### Al5GaAs3P3 (P3m1): mean nearest-neighbour distance as a function of biaxial strain in the (0001) plane

Calculations with r2SCAN, performed in the unnamed code, were used to establish at which biaxial strain in the (0001) plane the mean nearest-neighbour distance of Al5GaAs3P3 (P3m1) came to 2.378 Å within a tolerance of 0.002 Å. Only the settings -2, -1, 0, +1 and +2 % were accessible to the calculations.

The initial setting was 0 %, for which 2.396 Å was obtained.
The current value was too high, and because stretching a crystal usually moves its atoms apart, the search turned to the side this implied. At −1 % the result was 2.388 Å.
A linear estimate from the last two runs placed the target near −2.2 %. The run was made at the closest available setting, −2 %, and gave 2.379 Å.
The value was within the tolerance, so the search concluded after three runs.